Using VASP at the rSCAN level, I search 11 crystals of space group R-3m for a density of 18.38 g/cm³, with a tolerance of 0.50 g/cm³, calculating one candidate at a time. The mean atomic mass is already known for every candidate and is listed below.

\begin{tabular}{lr}
\hline
candidate & mean atomic mass (u) \\
\hline
AgW3 & 165 \\
NaTaN2 & 58 \\
LiAlO2 & 16 \\
Si3Ge3N8 & 30 \\
Al4AgPtRu2 & 77 \\
Au & 197 \\
HgPbSe2 & 141 \\
TaMo2B6 & 49 \\
RbBiS2 & 90 \\
CrAuO2 & 70 \\
Zr2Hf2TiN5 & 66 \\
\hline
\end{tabular}

Among crystals of space group R-3m, a higher mean atomic mass has mostly gone with a higher density in earlier results, and I rely on this to choose among the candidates.

I begin with NaTaN2 and find a density of 8.13 g/cm³.

The result falls short of the target. I therefore choose Au, whose mean atomic mass is higher at 197 u, and obtain 18.61 g/cm³.

This crystal is the one sought, as its value is close enough to 18.38 g/cm³ to meet the tolerance.